# Tuning the strain normal to the plane of Mn2TeSe (P-6m2) by biaxial strain in the (11-20) plane

Using UPET 0.3.1 with PET-OMat-S, the search determines the biaxial strain in the (11-20) plane at which the strain normal to the plane of Mn2TeSe (P-6m2) equals -0.521 %, within a tolerance of 0.060 %. Calculations are limited to a fixed set of settings, namely -1, -0.5, +0.5 and +1 %.

The initial run is made at +0.5 % and returns -0.267 %.

It is known that a crystal that is stretched in a plane usually gets thinner across it. With the value so far too high, the workflow continues on the side this indicates and calculates +1 %, which yields -0.523 %.

With this, the target of -0.521 % is met within the tolerance, and no further runs are needed.